Mean nearest-neighbour distance of BPC2 (P222_1) as a function of strain along [100] under uniaxial stress

At what strain along [100] under uniaxial stress is the mean nearest-neighbour distance of BPC2 (P222_1) equal to 1.707 Å, within 0.001 Å? PBE calculations in VASP give the answer. The search is limited to -3.6, -2.4, -1.2 and 0 %, as runs at other settings are not possible.

At 0 % the result is 1.711 Å.
The current value is too high. It is known that stretching a crystal usually moves its atoms apart. This points to −1.2 %, and the run there gives 1.707 Å.
That result is close enough to 1.707 Å. The search stops after two runs.